Our target is a band gap of 1.93 eV for LaSc2BiO6 (P3m1), within 0.02 eV. We vary the pressure and calculate each setting with PBE in VASP 6.6.1. We restrict the search to 0, 2.5, 5 and 7.5 GPa, since the setup allows runs at these settings only.

The first run, at 7.5 GPa, gives 2.06 eV. At the outermost setting the first run gives a value that is too high. The remaining candidates all lie on one side, and the next run, with 2.5 GPa, gives 1.89 eV. Since the target falls between the values at 2.5 GPa and 7.5 GPa, the next run is at 5 GPa. It yields 1.99 eV. Neither 2.5 GPa nor 5 GPa reaches the tolerance, although 1.93 eV lies between their results. The search therefore stops with 2.5 GPa as the nearest setting, giving 1.89 eV, and estimates by a straight line that the target falls at about 3.5 GPa.